We seek the biaxial strain in the (100) plane for which the calculated volume per atom of Cu2ZnSnSe4 (I-42m) equals 23.07 Å³ within 0.02 Å³. All runs use PET-OMat-S+D3(BJ) in UPET. For this question, the available settings are -1.5, -0.75, 0, +0.75 and +1.5 % only.

We begin at -1.5 %, which yields 22.62 Å³. So far the value is too low. It is known that stretching a crystal usually gives it more volume. The search therefore moves to -0.75 %, with the result 22.74 Å³. A linear estimate gives about +1.31 %. The next run uses the nearest available setting, +1.5 %, and yields 23.06 Å³. The target is reached within the tolerance after three runs, and the search ends here.

For reference, the runs described so far are listed below in chronological order.

| strain (%) | volume per atom (Å³) |
|---|---|
| -1.5 | 22.62 |
| -0.75 | 22.74 |
| 1.5 | 23.06 |